## Searching crystals of 5 elements for a target effective electron mass

We want a crystal among 11 crystals of 5 elements whose effective electron mass is 0.10 mₑ to within 0.02 mₑ. Each candidate is calculated separately with r2SCAN in VASP. The table lists the band gap of each candidate, taken from earlier calculations.

| candidate | structure | band gap (eV) |
|---|---|---|
| BaSrZrTiO6 | F-43m | 2.9 |
| CsRbK2Nb4O12 | I4/mmm | 1.8 |
| Al2In4B2SbAs7 | Amm2 | 0.5 |
| Si4GeSn2PbO16 | Cm | 2.2 |
| Cd3HgPb2Te4Se2 | Cm | 1.1 |
| ZrSiGeSnO8 | Pmmm | 1.9 |
| ZrTiSi2N4O2 | P1 | 3.1 |
| Al4In2SbAs3P2 | Cm | 1.2 |
| ZnCuAgSiS4 | I-4 | 1.6 |
| MgCdHg2SeS3 | Pm | 0.6 |
| K2NaTaNb2O9 | Pm | 2.5 |

Earlier results for crystals of 5 elements show that those with a larger band gap mostly have a larger effective electron mass. This guides the choice.

The search starts with ZnCuAgSiS4, which yields 0.23 mₑ.

To bring the value down, the next choice has a smaller band gap: Al4In2SbAs3P2, with 1.2 eV, giving 0.14 mₑ.

A straight line through the two latest results reaches the target at a band gap near 1.0 eV. Cd3HgPb2Te4Se2 has the closest band gap of the remaining crystals, 1.1 eV, and yields 0.27 mₑ.

Contrary to what its band gap suggests, the value for Cd3HgPb2Te4Se2 moved away from the target. Factors other than the band gap matter, and the search goes on. Since the value exceeds the target, we pick MgCdHg2SeS3, with a smaller band gap of 0.6 eV. Its result is 0.09 mₑ.

This is the crystal the search was looking for. It took four runs.